The question is at which biaxial strain in the (10-10) plane the density of NbMo2N3 (P-6m2) reaches 8.79 g/cm³, within 0.01 g/cm³. I answered it with PET-OMat-S calculations in UPET 0.3.1. You can't pick an arbitrary value here. Runs are possible only at -1, -0.5, 0, +0.5 and +1 %.

At 0 % the result is 8.69 g/cm³. At this point the result is too low. The physics helps here: stretching a crystal usually lowers its density. So -1 % is the sensible next step, and it returns 8.79 g/cm³. This is within tolerance. The answer is -1 %, giving 8.79 g/cm³, found after two runs.